Which share of Ti replaced by V brings Ti2O (CdI2 type) to the wanted lattice parameter c?

This report tracks a search: we vary the share of Ti replaced by V for Ti2O (CdI2 type) until its lattice parameter c reaches 4.809 Å within 0.002 Å, calculating with PBE in VASP. At present the workflow accepts just the settings 0, 5.56, 12.5 and 25 %.

The first run, at 25 %, gives 4.752 Å. At the outermost setting the first run gives a value that is too low. The remaining candidates all lie on one side, and the next run, with 5.56 %, gives 4.803 Å. Still short of the target, we push further to 0 %, which gives 4.809 Å. This lies within the tolerance, and the search closes after three runs.